We look for a crystal among 14 crystals of space group Imm2 whose mean nearest-neighbour distance is 2.0934 Å, to within 0.0200 Å. Each candidate is calculated in turn with GFN1-xTB, using tblite. Known values of the mean atomic mass for the candidates are collected in this table.

```
candidate,mean atomic mass (u)
Si3Ge4Sn2C,62.4
Ti4MoCN4,35.5
Ge2Sn,88.0
NbMo3S8,53.1
B7As2P3N2,24.7
Ti2SeS,51.7
Al7GaAs6P2,48.1
Ge3C2,48.4
AlIn4P5,64.1
NbWMo2Se8,91.7
Al2GaAsP2,43.4
In7As2P3N2,76.8
Mo3SnSe8,86.5
HfTi4C2N3,43.6
```

In earlier results for crystals of space group Imm2, crystals with a higher mean atomic mass were mostly found to have a larger mean nearest-neighbour distance. This is taken into account when selecting the next candidate.

A first calculation, for B7As2P3N2, yields 1.8734 Å.

To bring the value up, we go to a higher mean atomic mass. The candidate HfTi4C2N3, at 43.6 u, gives 2.0940 Å.

This crystal therefore meets the requirement, which completes the search.